Control of in-plane stress in Ta2Se8I (I422) by biaxial strain in the (001) plane

For Ta2Se8I (I422), we seek the biaxial strain in the (001) plane that yields an in-plane stress of 0.28 GPa to within 0.06 GPa, by means of PBE calculations in GPAW. The settings considered here are limited to -1.6, -0.8, +0.8 and +1.6 %.

At +1.6 %, the first run returns 0.49 GPa. The result to date is too high. It is established that more stretching needs more tensile stress, so the search continues with +0.8 %, for which a value of 0.27 GPa is obtained. As this matches 0.28 GPa within the tolerance, the procedure is complete after two runs.